The task is to find which of 14 crystals that contain magnesium has an elastic constant C44 of 67.80 GPa, within 3.00 GPa. The elastic constant C44 is calculated for one candidate at a time, with MACE-MPA-0 in MACE. For each candidate, the formation energy is already known from previous calculations. The table collects these values.

| candidate | structure | formation energy (eV/atom) |
|---|---|---|
| Mg5Cd2O7 | R-3m | -2.312 |
| Mg6ZnS7 | I-4m2 | -1.330 |
| Mg4SiGeSn2O12 | R3 | -2.332 |
| MgZn5O6 | R3 | -1.773 |
| Mg2Cd2SO3 | P4/mmm | -1.495 |
| MgZnSe2 | R3m | -0.980 |
| MgSnSe2 | P4/mmm | -0.758 |
| Mg4Ta2Se9 | P-3c1 | -0.886 |
| MgZnO2 | R3m | -2.162 |
| MgCdO2 | R3m | -1.906 |
| MgAlNi6C2 | P4/mmm | -0.201 |
| PrMg3 | Fm-3m | -0.120 |
| Y2Mg3As4 | P-43m | -0.700 |
| MgZn3O4 | P4/mmm | -1.784 |

For crystals that contain magnesium, earlier results link formation energy and elastic constant C44. A higher value of one mostly comes with a lower value of the other. The choice of candidates follows this.

1. A first calculation for MgZnO2 yields an elastic constant C44 of 38.80 GPa.
2. The target is higher than this. A lower formation energy is needed. Mg4SiGeSn2O12, with -2.332 eV/atom, yields 102.74 GPa.
3. The straight line through the last two results points to a formation energy of about -2.239 eV/atom. The next candidate is Mg5Cd2O7, at -2.312 eV/atom. Its value is 69.57 GPa.

The tolerance is met. The search ends after three runs.